Among 9 crystals of space group F-43m that contain oxygen, we want one with a minimum direct gap of 4.017 eV, accepting a deviation of up to 0.100 eV. The candidates are run one by one with HSE06 in the unnamed plane-wave code. Before these calculations, the structures had already been relaxed with PBE.

The candidates and their known mean atomic mass are listed in the table.

```
candidate,mean atomic mass (u)
BaHfTiSnO6,58
BeSO4,18
HgSO4,49
BaCaHfTiO6,50
SrLaAgTeO6,56
NaSrLaTeO6,47
BaSrHfTiO6,55
KSrLaTeO6,49
CaSO4,23
```

For crystals of space group F-43m that contain oxygen, previous results suggest that the mean atomic mass and the minimum direct gap tend to move in opposite directions: a higher mean atomic mass mostly means a smaller minimum direct gap. The search makes use of this. A first run for BaHfTiSnO6 yields 3.847 eV. That is too low, so the next candidate should have a lower mean atomic mass. We chose SrLaAgTeO6, whose mean atomic mass is 56 u, and it gives 1.435 eV. This is a step away from the target. SrLaAgTeO6 does not follow the rule of thumb, so the mean atomic mass cannot be the whole story. Since the value is too low, we picked NaSrLaTeO6, which has a lower mean atomic mass of 47 u. The result is 5.122 eV. A straight line through the last two results puts the target at a mean atomic mass of about 50 u. Of the remaining candidates, BaCaHfTiO6 (50 u) comes nearest, and it gives 3.987 eV. With this value inside the tolerance, the search is complete and this crystal is the answer.